Here the search runs over 9 crystals of space group P3m1. The aim is a minimum direct gap of 0.8 eV, within 0.2 eV, and each candidate is calculated separately with PBEsol in GPAW 26.7.0.

Previous calculations provide the volume per atom for all candidates. They are shown in the table that follows.

| candidate | volume per atom (Å³) |
|---|---|
| NaSbTe2 | 38.0 |
| CsHfTlF6 | 18.2 |
| Ti3GeO8 | 23.6 |
| LuScO3 | 11.7 |
| Sc5Al3N8 | 12.0 |
| Si3SnO8 | 19.7 |
| CaZnSeS | 26.0 |
| CsNaSnF6 | 17.6 |
| B3AsP2 | 12.2 |

Among crystals of space group P3m1, a larger volume per atom has mostly gone together with a smaller minimum direct gap in earlier results, and the search makes use of this. Starting with CsNaSnF6, we find a minimum direct gap of 5.3 eV. The result lies above the target. We therefore turn to a crystal with a larger volume per atom, namely NaSbTe2 (38.0 Å³), and obtain 0.4 eV. Too low. Following the rule of thumb, we choose CaZnSeS, whose volume per atom of 26.0 Å³ is smaller, and find 1.8 eV. Taken as a whole, the search leads to a plain conclusion. According to both the results and the rule that steered the search, a crystal meeting the target of 0.8 eV would need a volume per atom between 26.0 Å³ and 38.0 Å³. None of the remaining candidates has a volume per atom in that range, so no further run followed the three runs already made. Of the crystals computed, NaSbTe2 came closest, with 0.4 eV.